## Adjustment of the mean nearest-neighbour distance of ZrHfNb2O8 (Pm) by variation of the strain along [001] under uniaxial stress

Sought is the strain along [001] under uniaxial stress at which ZrHfNb2O8 (Pm) has a mean nearest-neighbour distance of 2.082 Å (within 0.001 Å). Calculations with MACE-MPA-0 in MACE are used for this. The runs are restricted to -1.5, -0.75, 0, +0.75 and +1.5 %.

The first run is made at 0 %, and 2.086 Å is obtained. It is known that stretching a crystal usually moves its atoms apart. With the current value too high, the search was therefore moved to -0.75 %, which gave 2.081 Å. With this, the target of 2.082 Å is met within the tolerance, and the search is ended. By interpolation between runs, the exact value of 2.082 Å corresponds to about -0.600 %.